At which biaxial strain in the (001) plane does the density of Si3Ge (P-4m2) reach 3.248 g/cm³, within 0.005 g/cm³? Answered by r2SCAN calculations in VASP. Only -2.4, -1.6, -0.8 and 0 % are available as settings.

Run 1, at −1.6 %, gives 3.214 g/cm³. So far the value is too low. It is known that stretching a crystal usually lowers its density, so the next run uses −2.4 % and gives 3.248 g/cm³. This lies within tolerance. No further runs are needed.